A crystal with the wanted effective electron mass among crystals of four elements

Here is the search for an effective electron mass of 0.165 mₑ, within 0.020 mₑ, among 11 crystals of four elements. Each candidate was calculated in turn with revPBE in GPAW. Relaxation of the structures was done earlier, with PBEsol.

Here is the band gap for each candidate, taken from earlier calculations:

```
candidate            band gap (eV)
ScAl2GaN4 (Pm)                 3.3
AlGaSbP (Pmm2)                 0.4
TiSnPb2O6 (I4mm)               2.5
Al2GaIn3N6 (Cm)                0.8
Ga5InAs3P3 (Cm)                0.8
Ga4In2As3P3 (Cm)               0.7
Rb2LiBiCl6 (P4/mmm)            1.6
AlGaInP3 (P3m1)                1.3
YAlGaN3 (Cm)                   2.5
Mg2Cd4Te5Se (Pmm2)             1.3
Ca2ZrHfO6 (P4/mmm)             3.5
```

Among crystals of four elements, a larger band gap has mostly gone with a larger effective electron mass in earlier results. That steered which candidate I picked next.

First up was YAlGaN3, with a result of 0.644 mₑ. The value was above the target. Going to a smaller band gap meant AlGaSbP, at 0.4 eV, which gave 0.162 mₑ. Since this is within the tolerance, this crystal is the answer, found after two runs.